The target is a lattice parameter b of 2.4284 Å for MnNi (Amm2), within 0.0030 Å. I varied the pressure and calculated each setting with SevenNet-l3i5 in SevenNet 0.13.0. At the moment the only settings I can compute are 0, 5, 10 and 15 GPa.

I started at 0 GPa. That gives 2.4676 Å. Right now the value is too high. Since pressure usually shortens the lattice parameters, I moved to 10 GPa. The value there is 2.4292 Å. That is close enough to the target of 2.4284 Å, and I stopped there.